At which biaxial strain in the (001) plane does the in-plane stress of Al2Ru (Fddd) reach 6.35 GPa, within 0.80 GPa? We answer this with r2SCAN calculations in the unnamed code. The available settings are -2, -1, +1 and +2 %. No other settings can be run.

First run: -2 %, giving -8.73 GPa. The value so far is too low. Since more stretching needs more tensile stress, the next setting is +1 %. It gives 3.65 GPa. A straight line through the last two runs reaches the target near +1.7 %. The closest available setting is +2 %, which gives 6.87 GPa. The result meets the tolerance. We stop here.